## Matching a target density among crystals of space group P-3m1

The search looked for a density of 9.325 g/cm³, within 0.200 g/cm³, among 12 crystals of space group P-3m1. Each candidate was calculated in turn in VASP 6.6.1 at the PBE level. For all candidates, the mean atomic mass was known beforehand:

| candidate | mean atomic mass (u) |
|---|---|
| VCuS2 | 44.7 |
| AlCo2Si2 | 40.2 |
| Co3Ni2Ag | 67.0 |
| MnPtS2 | 78.5 |
| BaNa2S2 | 49.5 |
| MnPtTe2 | 126.3 |
| AlIn2P3 | 58.3 |
| ZrCu2P2 | 56.1 |
| Al3CoNi2 | 42.9 |
| Ta2NbC3 | 81.8 |
| MnPtSe2 | 102.0 |
| Al3CuPt | 67.9 |

In earlier results for crystals of space group P-3m1, those with a higher mean atomic mass tended to have a higher density. Candidates were chosen with this in mind.

The calculation for AlCo2Si2, the starting candidate, gave 5.396 g/cm³. Too low. The search moved to a higher mean atomic mass and chose MnPtS2, at 78.5 u, which gave 8.177 g/cm³. A straight line through the last two results put the target at a mean atomic mass of about 94.3 u. Of the remaining candidates, MnPtSe2 came nearest, at 102.0 u, and it gave 9.036 g/cm³. The result was too low, so a crystal with a higher mean atomic mass was taken next: MnPtTe2, whose mean atomic mass is 126.3 u. It gave 9.482 g/cm³. As this crystal met the target of 9.325 g/cm³, it was taken as the result of the search.